We look for the biaxial strain in the (111) plane that brings the density of FeSi (P2_13) to 6.44 g/cm³ (tolerance 0.02 g/cm³), calculating with LDA in VASP. Runs are restricted to -2, -1, 0, +1 and +2 %, and no other settings can be requested.

The search begins at 0 %, with a result of 6.63 g/cm³. The current result is too high, and stretching a crystal usually lowers its density. The search therefore moves to +2 % and obtains 6.44 g/cm³. That is close enough to the target of 6.44 g/cm³, and no further runs are needed.